Our task is to find the share of Ni replaced by Pt that brings the lattice parameter a of Al5CoNi3Ru (Amm2) to 3.068 Å, within 0.010 Å. Each trial is a calculation with PET-OMat-S, run in UPET. Runs can only be made at 0, 33.3, 66.7 and 100 %.

The search begins at 66.7 %, and this run gives 3.134 Å.

That is too high. One run does not show which way to go, so a second run follows at 0 %. It gives 2.987 Å.

Drawing a straight line through the last two results, we expect the target near 37 %. We run at 33.3 %, the closest setting available, and obtain 3.064 Å.

The result lies within the tolerance, so no further runs are needed.

The following table sums up the runs. They are listed in the same order as they were performed.

```
share replaced (%)  a (Å)
66.7                3.134
0                   2.987
33.3                3.064
```